The aim is to find the pressure at which CsO2 (I4/mmm) has a Fermi velocity of 0.945 ×10⁵ m/s, within 0.005 ×10⁵ m/s. Method: PBE in VASP 6.6.1. Calculations can be done at 0, 0.5, 1, 1.5 and 2 GPa and at no other setting.

At 0 GPa the result is 0.838 ×10⁵ m/s. Starting at the extreme setting left a value that is too low. Every remaining setting lies on one side. The next run uses 1 GPa and gives 0.894 ×10⁵ m/s. The last two results, joined by a straight line, hit the target at about 1.91 GPa. A run at 2 GPa, the nearest setting, gives 0.943 ×10⁵ m/s. The result lies within the tolerance, so no further run is needed.